Here the search runs over crystals, not settings: 9 crystals that contain copper, each calculated in turn with PET-OMat-S in UPET 0.3.1, until one has a shear modulus of 79.4 GPa within 2.0 GPa. Earlier calculations give the volume per atom of each candidate:

```
candidate	volume per atom (Å³)
PrCu3C2 (P6/mmm)	12.176
Al6Co2Cu3Rh (Cmmm)	12.717
CoNi2Cu (P4mm)	11.029
Co2Ni2CuPd (P3m1)	11.880
Sr2CaMgCu4Sb4 (C2/m)	23.784
MgZrCu2O4 (P-6m2)	12.480
CdCu2Pb (Heusler)	18.658
Al4NiCu2Pt (Pmmm)	13.352
InNi2Cu (Amm2)	13.336
```

For crystals that contain copper, earlier results suggest that the shear modulus is mostly lower when the volume per atom is larger. We let this guide the search.

The first candidate is InNi2Cu, with a shear modulus of 47.6 GPa.

The result is below the target, so we move to a smaller volume per atom. The crystal Co2Ni2CuPd, at 11.880 Å³, gives 78.7 GPa.

That matches 79.4 GPa closely enough, and we have found our crystal.